# Finding the strain along [0001] under uniaxial stress that gives MgB2 (P6/mmm) a target Drude plasma energy

Target: a Drude plasma energy of 7.142 eV ± 0.006 eV for MgB2 (P6/mmm). The setting varied is strain along [0001] under uniaxial stress, and each run is an r2SCAN calculation in the unnamed code. The available settings are limited to -1.6, -0.8, 0, +0.8 and +1.6 %.

Run 1 is at 0 % and gives 7.125 eV. Too low so far. To establish the direction, a second point is taken at +1.6 %, which yields 7.026 eV. As the step went in the wrong direction, -1.6 % is tried instead, with a result of 7.182 eV. On a straight-line estimate the target falls at about -0.78 %, so the next run is at the nearest setting, -0.8 %. It gives 7.157 eV. The settings -0.8 % and 0 % are adjacent, and their results bracket 7.142 eV. Neither is close enough, so no setting is accepted. The nearest result is 7.157 eV, from -0.8 %, and a straight line between the two points crosses the target at about -0.43 %.